We now ask at which pressure the basal-plane product of resistivity and mean free path of Sn (I4_1/amd) reaches 7.73 ×10⁻¹⁶ Ω m², to within 0.01 ×10⁻¹⁶ Ω m², and we answer this with calculations using PBEsol in VASP. The only settings at which we can run the calculation are 0, 1, 2 and 3 GPa.

The search opens with a run at 0 GPa, which gives 7.78 ×10⁻¹⁶ Ω m².
A value that is too high at an end of the range tells us which way to go, since settings exist on one side only. The next step is 2 GPa, and this run gives 7.69 ×10⁻¹⁶ Ω m².
By a linear estimate from the last two runs, the target should lie at about 1.1 GPa. The run at 1 GPa, the nearest setting available, gives 7.73 ×10⁻¹⁶ Ω m².
This meets the target of 7.73 ×10⁻¹⁶ Ω m² within the tolerance, which brings the search to an end.